Find the strain along [110] under uniaxial stress for which the uniaxial stress of LiH (rock salt) equals -2.94 GPa, within 0.30 GPa. The calculations use PBE and run in VASP. Only the following settings can be computed: -3, -1.5, +1.5 and +3 %.

The first setting is +3 %. The value there is 2.60 GPa. The value so far is too high. We know that more stretching needs more tensile stress. So the next setting is +1.5 %, on the side this points to. It gives 1.36 GPa.

By a linear estimate, the target is reached at about -3.7 %. We take -3 %, the nearest setting. The run gives -3.15 GPa. That is within the tolerance, and no further run is needed.